To determine which of 11 crystals with the half-Heusler structure has a maximum zone-centre phonon frequency without LO shift of 231.8 cm⁻¹ (tolerance 4.0 cm⁻¹), successive r2SCAN calculations were performed in the unnamed plane-wave code, one candidate at a time. Values of bulk modulus for each candidate, taken from earlier calculations, are listed below.

```
candidate  bulk modulus (GPa)
AlGaAu                  109.3
NbNiSi                  189.2
CaMgGe                   45.0
PdPtSi                  201.8
TiPtSi                  179.5
NbRuSi                  195.2
TiNiSi                  170.7
ZrPtSi                  166.0
RuWSi                   241.0
ZnGaAu                   96.5
AlCuAg                   96.3
```

For crystals with the half-Heusler structure, previous calculations indicate that those with a higher bulk modulus mostly also have a higher maximum zone-centre phonon frequency without LO shift, and the next candidate was chosen on this basis.

We began with NbNiSi, for which the maximum zone-centre phonon frequency without LO shift was calculated to be 302.2 cm⁻¹. With the result above the target, the search moved to AlGaAu, whose bulk modulus is lower at 109.3 GPa, and obtained 230.5 cm⁻¹. This crystal thus satisfies the target of 231.8 cm⁻¹ and concludes the search.